Which biaxial strain in the (001) plane gives NbRuO4 (Cmmm) a density of 6.548 g/cm³, within 0.007 g/cm³? Calculations with PBEsol, carried out in VASP, settle this. Calculations are available only at -1, 0, +1 and +2 %.

The initial run is made at 0 % and gives 6.472 g/cm³. The value so far is too low. It is known that stretching a crystal usually lowers its density. The next run therefore uses -1 %, which gives 6.546 g/cm³. With this value the target is reached within the tolerance. The search is complete.